### Tuning the transverse strain of TaW2Mo (P2/m) by strain along [010] under uniaxial stress

The transverse strain of TaW2Mo (P2/m) is to reach −0.322 %, within 0.060 %, by choice of the strain along [010] under uniaxial stress. Runs use PBEsol in GPAW. Runs are possible only at the following settings: -2, -1, +1 and +2 %.

At −1 % the result is 0.318 %.

The current value is too high. It is known that a crystal that is stretched in one direction usually shrinks across it. The next setting is therefore +1 %, giving −0.302 %.

This meets the target within the tolerance. The search ends after two runs.